Using CP2K and PBE, the density of 14 crystals of space group F-43m is calculated one candidate at a time until a value of 4.1 g/cm³ within 0.3 g/cm³ is found.

The table below lists the known mean atomic mass of each candidate.

| candidate | mean atomic mass (u) |
|---|---|
| SrMgHfTiO6 | 43 |
| SiGeO4 | 27 |
| LiMgPdSb | 65 |
| MnAlCoSi | 42 |
| CaZrHfPbO6 | 61 |
| LiInIr4O8 | 73 |
| Al4FeHgSe8 | 71 |
| AlNiCuPt | 86 |
| TaCdSbO6 | 57 |
| Li2GaIr | 69 |
| Na4WMoO8 | 36 |
| MgZnAl4Te8 | 87 |
| MgCdCo4O8 | 36 |
| LiMg2Ge | 32 |

The choice is guided by earlier results for crystals of space group F-43m, in which a higher mean atomic mass mostly came with a higher density.

For LiMgPdSb, the first candidate, a density of 6.0 g/cm³ is obtained.

A lower mean atomic mass is sought because the last value is too high. The candidate SrMgHfTiO6 (43 u) is taken and gives 5.7 g/cm³.

With the result too high, LiMg2Ge is calculated next, as its mean atomic mass of 32 u is lower. The value obtained is 2.8 g/cm³.

As the last value lies below the target, MnAlCoSi, with a higher mean atomic mass of 42 u, follows. It yields 6.3 g/cm³.

As the last value lies above the target, Na4WMoO8, with a lower mean atomic mass of 36 u, follows. It yields 4.2 g/cm³.

The crystal sought is thereby found, and no further candidates are examined.